For SnO2 (P4_2/mnm), the biaxial strain in the (110) plane is changed until the minimum direct gap is 1.63 eV, within 0.04 eV. All runs are done with r2SCAN+D3(BJ) in the unnamed plane-wave code. Only the values -1.2, 0, +1.2 and +2.4 % can be sampled in the calculations.

The starting point is 0 %. It gives 1.84 eV. This is too high. One run does not show which way to go, so a second run is made at -1.2 %. It gives 2.09 eV.

A straight line through the last two runs reaches the target at about +1.0 %. The nearest available setting is +1.2 %, which gives 1.60 eV. This is within the tolerance of the target. The search ends here.

Below is the full list of runs, in the order in which they were made.

| strain (%) | minimum direct gap (eV) |
|---|---|
| 0 | 1.84 |
| -1.2 | 2.09 |
| 1.2 | 1.60 |